We search among 8 crystals that contain silicon for a crystal with an effective electron mass of 0.54 mₑ, within 0.01 mₑ. We calculate the effective electron mass for one candidate at a time with revPBE in SIESTA 5.4.2. The geometries stem from an earlier relaxation at the r2SCAN level. We list the band gap of all candidates, taken from earlier calculations, in the table below.

```
candidate        band gap (eV)
Si9C (I-4)               0.791
Si3GeO8 (C2)             5.036
Si5Ge7P16 (P1)           0.394
Na2ZnSiO4 (Pc)           3.606
SiGeO4 (C222_1)          4.582
SiGe3O8 (C2)             3.970
SiO2 (P4_12_12)          5.987
Si5Ge7N16 (P1)           3.559
```

The choice follows a trend from earlier results: among crystals that contain silicon, a larger band gap mostly comes with a larger effective electron mass.

The first candidate is SiGeO4, whose effective electron mass comes out at 0.57 mₑ. A smaller band gap should lower the result, so we calculate SiGe3O8, with 3.970 eV, and find 0.54 mₑ. This crystal is therefore the one we look for, and the search ends.